For Zr2TiVSi4 (Pmm2), the pressure is varied until the density comes to 5.14 g/cm³ within 0.02 g/cm³. Runs use VASP with r2SCAN. Only the settings 0, 3, 6, 9 and 12 GPa are available for runs.

The first run, at 0 GPa, gives 5.03 g/cm³.

The current value is too low. Since pressure raises the density, the next run uses 6 GPa, which gives 5.24 g/cm³.

From a straight line through the last two results, the target lies near 3.1 GPa. At 3 GPa, the closest available setting, the result is 5.14 g/cm³.

The tolerance is met, which completes the search after three runs.

The complete list of runs, in chronological order, is as follows.

```
pressure (GPa)  density (g/cm³)
0                          5.03
6                          5.24
3                          5.14
```